Among 14 films that contain arsenic, we want one whose work function is 3.68 eV, within 0.06 eV. The work function is calculated for each candidate in turn, with PBE in GPAW.

The mean nearest-neighbour distance for each candidate is already known from earlier calculations:

| candidate | crystal structure | film | mean nearest-neighbour distance (Å) |
|---|---|---|---|
| CoNiSi2As2(11-20) | R3m | 8.2 Å | 2.34 |
| Nb2AsP(010) | Pc | 4.8 Å | 2.53 |
| Mn2As(001) | P4/nmm | 12.6 Å | 2.48 |
| Sc2AlAs3(001) | Immm | 5.7 Å | 2.66 |
| TaSiAs(100) | P4/nmm | 3.5 Å | 2.48 |
| CoAsP(100) | P2_1 | 15.6 Å | 2.26 |
| SrCoAgAs2(100) | P4/nmm | 4.4 Å | 2.55 |
| Ca2As(100) | I4/mmm | 9.2 Å | 2.97 |
| Lu2Al2InAs(010) | Amm2 | 4.2 Å | 2.82 |
| BaPd2As2(100) | I4/mmm | 6.8 Å | 2.69 |
| Mn3AsP2(100) | – | 8 Å, As at the surface | 2.35 |
| YMnAs2(100) | P4/nmm | 7.7 Å | 2.57 |
| NiAs2(111) | – | 10 Å, As at the surface | 2.51 |
| NbMnAs2(10-10) | P-3m1 | 12.4 Å | 2.52 |

Earlier results for films that contain arsenic show that a larger mean nearest-neighbour distance mostly goes with a smaller work function. We use that to guide the choice.

First up is Mn3AsP2(100), with a work function of 4.83 eV. Since the value is too high, we try Sc2AlAs3(001), which has a larger mean nearest-neighbour distance of 2.66 Å. Result: 3.96 eV. From the last two runs, a linear estimate suggests a mean nearest-neighbour distance near 2.76 Å. Lu2Al2InAs(010) is closest among the rest at 2.82 Å, and it comes out at 3.72 eV. That matches the target of 3.68 eV, and the search ends with this crystal.